# Target minimum direct gap within crystals that contain selenium

Calculations with r2SCAN in VASP 6.6.1, one candidate at a time, look for a minimum direct gap of 2.1 eV within 0.1 eV among 8 crystals that contain selenium. Prior structure relaxation: r2SCAN+D3(BJ).

The candidates with their known mean atomic mass:

| candidate | mean atomic mass (u) |
|---|---|
| In2TeSe (P3m1) | 109.05 |
| WMo3Se4S4 (R3m) | 76.32 |
| ZrHfSe2S2 (P3m1) | 81.96 |
| MoSe2 (P6_3/mmc) | 84.63 |
| Zr2HfTiSe8 (P2/m) | 86.71 |
| Bi2Te2Se (Cm) | 150.43 |
| P8Se11O (P1) | 56.62 |
| Mo4Se5S3 (Cm) | 72.90 |

In earlier results for crystals that contain selenium, mean atomic masses and minimum direct gaps mostly move in opposite directions: a higher mean atomic mass usually means a smaller minimum direct gap. This guides the choice.

Mo4Se5S3 first. Its minimum direct gap comes out as 1.6 eV.

Below the target, so a lower mean atomic mass is tried next. P8Se11O, at 56.62 u, gives 2.1 eV.

Close enough to 2.1 eV, so this is the crystal sought.